**Selecting from crystals that contain hafnium by density**

Among 10 crystals that contain hafnium, which has a density of 8.774 g/cm³, within 0.300 g/cm³? To find out, we calculated the density of one candidate at a time with PET-OMAD-S in UPET. Before the search, the mean atomic mass of each candidate was already available. It is listed below.

```
candidate     structure  mean atomic mass (u)
ZrHfN2             R-3m                  74.4
Zr2Hf3TiN6         C2/m                  70.8
Zr2HfSiC4          P3m1                  54.6
Hf5Ga3         P6_3/mcm                 137.7
Hf2C          CdI2 type                 123.0
ZrHfTi2Mo2N6         Pm                  53.4
HfSi2GeO8            P3                  36.3
HfAg             P4/nmm                 143.2
Zr2HfTiN2          Amm2                  72.8
HfTaB2           P4/mmm                  95.3
```

In earlier results for crystals that contain hafnium, the mean atomic mass and the density mostly rise together, so that a higher mean atomic mass goes with a higher density. We use this to pick candidates. A first calculation for ZrHfN2 gives 10.672 g/cm³. This is above the target, so we turned to ZrHfTi2Mo2N6, whose mean atomic mass of 53.4 u is lower. Its result is 8.636 g/cm³. This crystal satisfies the target of 8.774 g/cm³, which ends the search.